The aim was to find the biaxial strain in its plane that brings the ionisation energy of WMoSe2S2 (single layer) to 5.90 eV, within 0.01 eV. The calculations used HSE06 in VASP 6.6.1. Structural relaxation was carried out earlier with a separate method, PBEsol. The calculations are limited to -0.8, 0, +0.8 and +1.6 %.

We started at −0.8 % and obtained 5.83 eV.

At the end of the range, the first run fell short of the target. This leaves only settings on one side as candidates. We therefore turn to +0.8 %. It gives 5.90 eV. This meets the tolerance. In total, the search required two runs.